The question is at which share of Cd replaced by Mn the volume per atom of CdTe (zinc blende) reaches 35.295 Å³, within 0.100 Å³. This is answered by calculations with HSE06 in the unnamed plane-wave code. The available settings are limited to 0, 25, 50, 75 and 100 %.

A first calculation was made at 50 %, giving 34.017 Å³.

Because the value lies below the target and the direction is unknown after one run, a run at 0 % followed. It gives 35.339 Å³.

This falls within the tolerance, so the search is complete after two runs.